Which of the crystals that contain nitrogen has the desired density?

Among 14 crystals that contain nitrogen, the search is for a crystal with a density of 5.1 g/cm³, allowing 0.3 g/cm³. Each candidate's density is computed in turn with PBEsol in VASP.

The candidates are listed below together with their mean atomic mass, which is known beforehand.

| candidate | mean atomic mass (u) |
|---|---|
| W5MoN6 (P3m1) | 91.6 |
| BeReN2 (P6_3/mmc) | 55.8 |
| Al3InN4 (Cm) | 31.5 |
| V3GeN (Cmcm) | 47.9 |
| YScAl3N5 (Imm2) | 28.5 |
| ScHf4AlN2 (P-6m2) | 101.7 |
| Sc5InN6 (P4/mmm) | 35.3 |
| Al3Ga3SbN5 (Cm) | 40.2 |
| B3PN2 (Imm2) | 15.2 |
| CsZn4AsN2 (P4/mmm) | 62.2 |
| Hf3Ta3C2N (P3) | 124.0 |
| GaIn3AsN3 (Pm) | 66.4 |
| Ti2WN3 (Immm) | 53.6 |
| AlGa4InN6 (P3) | 42.1 |

For crystals that contain nitrogen, earlier work suggests a general tendency: where the mean atomic mass is higher, the density is mostly higher as well. The search makes use of this.

For GaIn3AsN3, the first crystal examined, the result is 6.5 g/cm³. The result exceeds the target, and the search turns to a lower mean atomic mass. The choice is Ti2WN3, at 53.6 u, which yields 9.4 g/cm³. With Ti2WN3, the value moved in the wrong direction, a reminder that the mean atomic mass is only a rough guide. The search proceeds. With the value above the target, B3PN2 is chosen for its lower mean atomic mass of 15.2 u. Its result is 3.3 g/cm³. The target should lie near a mean atomic mass of 26.5 u, by a straight line through the last two results. YScAl3N5 has 28.5 u, the nearest value left. The calculation gives 4.6 g/cm³. Linear estimation gives a mean atomic mass of about 33.6 u for the target. Among the candidates left, Sc5InN6 lies nearest at 35.3 u, and its result is 5.1 g/cm³. That matches the target of 5.1 g/cm³, so this crystal is the one being looked for.